We want the biaxial strain in the (001) plane that brings the density of CoPdSbAs (Pmm2) to 8.95 g/cm³, allowing 0.01 g/cm³ either way. Calculations with PBEsol in SIESTA settle this. The workflow supports runs at -2.4, -1.2, 0, +1.2 and +2.4 % and at no other settings.

The first run, at 0 %, gives 8.88 g/cm³. With the value too low at this point, the physics helps: stretching a crystal usually lowers its density. Following that, the next setting is −2.4 %, which gave 9.03 g/cm³. A straight line through the last two runs reaches the target at about −1.1 %. The nearest available setting is −1.2 %, which gives 8.95 g/cm³. That is inside the tolerance for a target of 8.95 g/cm³, so we stop after three runs.

All of the runs mentioned above are gathered in the following table, in the order they were made.

| strain (%) | density (g/cm³) |
|---|---|
| 0 | 8.88 |
| −2.4 | 9.03 |
| −1.2 | 8.95 |